**Substitution energy among sulfur-doped crystals**

The aim is to identify, among 11 sulfur-doped crystals, a crystal whose substitution energy is -0.45 eV within 0.10 eV. Calculations with PBEsol in VASP are performed on one candidate at a time.

For each candidate the change in volume per atom is known from prior calculations, as set out below.

```
candidate,crystal structure,defect,change in volume (%)
BeSe,zinc blende,"S-doped, cell of 54 atoms",-0.632
AlP,zinc blende,"S-doped, cell of 32 atoms",-0.583
Zr3Hf2NbN6,P2/m,"S-doped, cell of 24 atoms",3.936
Zr2CN,R-3m,"S-doped, cell of 28 atoms",3.116
HfTiN2,Pmmm,"S-doped, +0.5% biaxial strain in the (100) plane, cell of 32 atoms",1.505
MgSiAs2,I-42d,"S-doped, cell of 32 atoms",-0.614
Zr3HfCN3,R3m,"S-doped, cell of 32 atoms",2.878
Cs2ReCl6,Fm-3m,"S-doped, cell of 36 atoms",-0.466
ZrTi2CN2,I4mm,"S-doped, cell of 30 atoms",3.807
TaNbN,P4/nmm,"S-doped, cell of 24 atoms",3.701
Hf2Ti2CN3,P4/mmm,"S-doped, cell of 32 atoms",2.926
```

Prior results for sulfur-doped crystals suggest that the substitution energy is mostly higher where the change in volume per atom is larger, and the search makes use of this relation. The search begins with S-doped Zr3HfCN3, for which the calculation gives 2.00 eV. Since the value exceeds the target, the search turns to a crystal with a smaller change in volume per atom, namely S-doped BeSe (-0.632 %). The result is -0.50 eV. Accordingly, this is the crystal sought, and no further candidates need to be examined.